# Finding the biaxial strain in the (0001) plane that gives Si3Ge2Sn (P3m1) a target volume per atom

We run Quantum ESPRESSO with WC at several values of the biaxial strain in the (0001) plane until the volume per atom of Si3Ge2Sn (P3m1) lies within 0.1 Å³ of 22.9 Å³. We restrict the calculations to the settings -0.5, 0, +0.5 and +1 %, since the setup admits no others.

We start at 0 % and obtain 23.1 Å³. The current value is too high. Since stretching a crystal usually gives it more volume, the search moves to -0.5 %, which gives 22.9 Å³. That meets the tolerance, so no further run is needed.